**How we picked a crystal by its shear modulus from crystals of space group Pmmm that contain carbon**

We had 13 crystals of space group Pmmm that contain carbon and wanted one with a shear modulus of 177.8 GPa, give or take 4.0 GPa. Each candidate took its own PET-OMat-S calculation in UPET 0.3.1, one after the other.

From earlier calculations we already had the formation energy of each candidate, listed below.

| candidate | formation energy (eV/atom) |
|---|---|
| ErZrC4 | 0.24 |
| NbCr5C6 | 0.07 |
| Mg2Co3Ni3C2 | -0.13 |
| ErTiC4 | 0.12 |
| ZrNbCN | -1.08 |
| ErHfC4 | 0.28 |
| Cr3FeC4 | 0.22 |
| NbCr3C4 | 0.04 |
| TiTa7C8 | -0.69 |
| HfTa3C4 | -0.75 |
| TiTa2VC4 | -0.67 |
| Cr3NiC4 | 0.31 |
| TiCrCN | -0.68 |

Earlier results for crystals of space group Pmmm that contain carbon showed that those with a higher formation energy mostly had a lower shear modulus. We used that to guide the choice. The first candidate was Cr3FeC4, and its shear modulus came out as 167.6 GPa. That was too low, so the next crystal had a lower formation energy. It was ErTiC4, with 0.12 eV/atom, and it gave 110.5 GPa. The result for ErTiC4 moved away from the target, against the rule of thumb, so formation energy was not all that mattered. We went on with the search. With the result below the target, we chose TiTa2VC4, which had a lower formation energy at -0.67 eV/atom, and got 180.8 GPa. That result met the target, and we were done after three runs.